# A target mean nearest-neighbour distance among crystals that contain arsenic

This search looks for a mean nearest-neighbour distance of 2.60 Å, within 0.03 Å, among 11 crystals that contain arsenic. Each candidate is calculated in turn with rev-vdW-DF2 in CP2K. The table below lists the known mean atomic mass of each candidate.

```
candidate	structure	mean atomic mass (u)
B3AsP2	Imm2	28.2
In3SbAsP	Imm2	95.4
CaYAsS	P4/mmm	59.0
B2AsN	Pmm2	27.6
Ga2B2Sb3As	Pm	75.2
NaAsF6	Fm-3m	26.5
ZnCdAs2S6	C2	52.0
HgAsI2N	Amm2	108.7
SrFe2As2	I4/mmm	69.8
GaIn5As3P3	P3m1	80.1
Al4Sb2AsN	R3m	55.0
```

Among crystals that contain arsenic, those with a higher mean atomic mass mostly have a larger mean nearest-neighbour distance, according to earlier results. The search uses this trend.

We compute Al4Sb2AsN first and obtain 2.34 Å. This falls short of the target. The next candidate has a higher mean atomic mass. We choose Ga2B2Sb3As, with 75.2 u, which yields 2.37 Å. Since the value is below the target, we try In3SbAsP, with a higher mean atomic mass of 95.4 u. This gives 2.68 Å. The result is too high. We therefore pick a crystal with a lower mean atomic mass: GaIn5As3P3, at 80.1 u. It gives 2.58 Å. The target, 2.60 Å, is thus met by this crystal. In total the search took four runs.